I want to find which of 9 films that contain niobium has a work function of 3.392 eV, within 0.030 eV. I calculate the work function for one candidate at a time with PBE in CP2K 2026.2.

Listing the mean nearest-neighbour distance of each candidate, taken from calculations done before:

```
candidate,crystal structure,film,mean nearest-neighbour distance (Å)
Nb2Ge3O10(001),–,"7 Å, Nb at the surface",1.903
Nb2N(11-20),P-31m,7.8 Å,2.116
Zr2TiNbSi4(100),–,"8 Å, Nb at the surface",2.516
Ta2NbC3(110),–,"9 Å, Nb at the surface",2.158
NbC(001),rock salt,8.9 Å,2.143
NbW2(010),Fmmm,4.5 Å,2.634
NbN(10-10),NiAs type,12.8 Å,2.186
NbW(100),–,"10 Å, Nb at the surface",2.714
TiNbC(11-20),P3m1,6.2 Å,2.077
```

Earlier results for films that contain niobium show that those with a larger mean nearest-neighbour distance mostly have a larger work function. I use this to choose the next candidate. The first candidate is TiNbC(11-20), and its work function comes out as 3.192 eV. Below target. Next candidate: NbN(10-10), mean nearest-neighbour distance 2.186 Å, which is larger. It gives 3.411 eV. That matches 3.392 eV within tolerance, so I have my crystal.